For AgInTe2 (I-42d), we ask which share of In replaced by Al gives a lattice parameter a of 9.135 Å, with a tolerance of 0.010 Å, and answer it with PET-OMat-S runs in UPET. Runs can be performed at 0, 25, 50, 75 and 100 %, but not at any intermediate setting.

A first run at 25 % gives 9.247 Å.

That is above the target. A second run, at 50 %, gives 9.188 Å and shows the direction.

Fitting a straight line to the last two runs gives about 72 %. Running at 75 %, the nearest setting, yields 9.131 Å.

This is within the tolerance, so the search ends here after three runs.